Share of In replaced by Al as a means of setting the lattice parameter a of GaIn2As3 (Cm)

Using the unnamed code and PBE, a series of runs was performed on GaIn2As3 (Cm) to locate the share of In replaced by Al at which its lattice parameter a equals 4.234 Å within 0.010 Å. Calculations are available only at 0, 12.5, 62.5, 75 and 100 %.

The value obtained at 100 %, the starting point, is 4.048 Å. The value from the first run, taken at an end of the range, was too low. Since the search cannot go further in that direction, it proceeds to 75 %, where the value is 4.099 Å. According to a straight line through the last two values, the target should be met at roughly 9 %. The run at 12.5 %, the nearest setting available, gives 4.229 Å. This agrees with the target of 4.234 Å within the tolerance, and the search ends after three runs.